### Tuning the lattice parameter b of HfNb3Si4 (Pmmm) through the pressure

Aim: find the pressure at which HfNb3Si4 (Pmmm) has a lattice parameter b of 4.61 Å, within 0.01 Å, using PET-MAD-S 1.6 in UPET 0.3.1. Calculations can be done at 0, 4, 8, 12 and 16 GPa and at no other settings.

Starting at 0 GPa gives 4.75 Å.

The value so far is too high. Since pressure usually shortens the lattice parameters, the next run uses 8 GPa, which gives 4.60 Å.

That is close enough to the target of 4.61 Å, and the search stops after two runs.

Exactly 4.61 Å would lie at about 7.47 GPa, interpolated between runs.